Calculations with PET-OMAD-S in UPET were run on one candidate at a time to find which of 13 crystals that contain niobium had a formation energy of -0.66 eV/atom, within 0.04 eV/atom. Earlier calculations had already given mean nearest-neighbour distance for every candidate. These values are listed below.

| candidate | structure | mean nearest-neighbour distance (Å) |
|---|---|---|
| Nb2VC3 | P-3m1 | 2.155 |
| NbP2 | C2/m | 2.452 |
| NbMo2 | I4/mmm | 2.727 |
| Ti3NbSi2Ge2 | Pmmm | 2.598 |
| NbW5 | Cmmm | 2.730 |
| TaNbSe8 | P422 | 2.554 |
| HfNb7N8 | Cmmm | 2.169 |
| Hf2TaNbC4 | Imm2 | 2.242 |
| Nb3Cu2TeS6 | Amm2 | 2.368 |
| TaNbPb2S4 | P-6m2 | 2.564 |
| TaNbW12 | Cmmm | 2.728 |
| TaNbCN | I-4m2 | 2.191 |
| NbVMo2 | F-43m | 2.703 |

In earlier results for crystals that contain niobium, a higher formation energy was mostly found where the mean nearest-neighbour distance was larger. This trend guided the search. The first candidate was Ti3NbSi2Ge2, with a formation energy of -0.51 eV/atom. Being too high, the value called for a crystal with a smaller mean nearest-neighbour distance. TaNbSe8, at 2.554 Å, was chosen and gave -0.57 eV/atom. A straight line through the last two results gave about 2.488 Å for the mean nearest-neighbour distance at the target. The candidate left closest to this was NbP2, at 2.452 Å, and it gave -0.79 eV/atom. Outcome of the search: no match. Following the results and the rule used to choose candidates, the mean nearest-neighbour distance of the wanted crystal was expected to lie between 2.452 Å and 2.554 Å. No untried candidate was in that window. The closest value, -0.57 eV/atom, came from TaNbSe8.